The aim is to locate the biaxial strain in the (0001) plane for which the volume per atom of Hf2TeSeS2 (P3m1) comes to 24.3 Å³ within 0.1 Å³, using PBE+D3(BJ) in GPAW 26.7.0. The calculations can only be done at -1.2, 0, +1.2 and +2.4 %, not at values in between.

The search begins at 0 %, which gives 23.8 Å³.

At this point the result is too low. We know that stretching a crystal usually gives it more volume, so the search moves to +1.2 %, and that run gives 24.3 Å³. That is within the tolerance of the target, so the search stops here.